Determination of the share of Lu replaced by Ti at which LuH2 (fluorite) attains a given lattice parameter a

For LuH2 (fluorite), the lattice parameter a depends on the share of Lu replaced by Ti. The aim is to find the setting that gives 4.778 Å within a tolerance of 0.030 Å, and PET-OMAD-S calculations in UPET 0.3.1 are used for this. It is assumed that runs are possible at 0, 25, 75 and 100 % and at no other settings.

The search is begun at 0 %, where 4.971 Å is found.

The first run is made at an extreme setting and yields a value that is too high. The remaining settings all lie on one side of it, so 25 % is chosen next. The result is 4.796 Å.

This value is accepted, as it lies within the tolerance of the target.